Goal: among 12 crystals of the Cu3Au type, one with an elastic constant C11 of 78.6 GPa, within 10.0 GPa. I run PBEsol in GPAW 26.7.0 on the candidates one after the other.

I collected the volume per atom of the candidates from earlier calculations:

\begin{tabular}{lr}
\hline
candidate & volume per atom (Å³) \\
\hline
GaIr3 & 14.11 \\
AgMo3 & 15.35 \\
TiCo3 & 11.24 \\
HfZn3 & 15.71 \\
Ni3Cu & 10.63 \\
Ni3Pd & 11.56 \\
Co3Mo & 11.16 \\
LiAu3 & 16.11 \\
Pd3Sn & 15.70 \\
Mg3Sn & 21.87 \\
MgGa3 & 17.95 \\
MgPd3 & 14.92 \\
\hline
\end{tabular}

For crystals of the Cu3Au type, earlier results suggest that when the volume per atom is larger, the elastic constant C11 is mostly lower. That guides my next pick. The first candidate is Ni3Cu, and its elastic constant C11 comes out as 283.9 GPa. To bring the value down I chose LiAu3, whose volume per atom of 16.11 Å³ is larger. Its result is 158.0 GPa. That is too high, so next is a crystal with a larger volume per atom: MgGa3, at 17.95 Å³. It gives 75.9 GPa. That matches 78.6 GPa within tolerance, so I have my crystal.